Which of 8 crystals of space group P-6 has a band gap of 2.62 eV, within 0.07 eV? To find out, we calculate the band gap for one candidate after another with PBE+D3(BJ) in VASP. We start from the mean nearest-neighbour distance of each candidate, which earlier calculations provide, as shown in the following table.

| candidate | mean nearest-neighbour distance (Å) |
|---|---|
| Sr6AlGaN6 | 2.1671 |
| Si4GeC7 | 1.6720 |
| Ba3Na3BiP2 | 3.1606 |
| AlGa2B3N6 | 1.5586 |
| Si4PbC7 | 1.6975 |
| Sc2AlB3N6 | 1.5916 |
| Si4SnC7 | 1.6902 |
| AlIn2B3N6 | 1.5991 |

Earlier results for crystals of space group P-6 show that those with a larger mean nearest-neighbour distance mostly have a smaller band gap, and this guides which candidate to try next. A first calculation for Sr6AlGaN6 gives a band gap of 0.56 eV. Below target. A candidate with a smaller mean nearest-neighbour distance is taken: AlGa2B3N6, mean nearest-neighbour distance = 1.5586 Å, giving 2.63 eV. With this result the search is complete, as this crystal is the one we set out to find.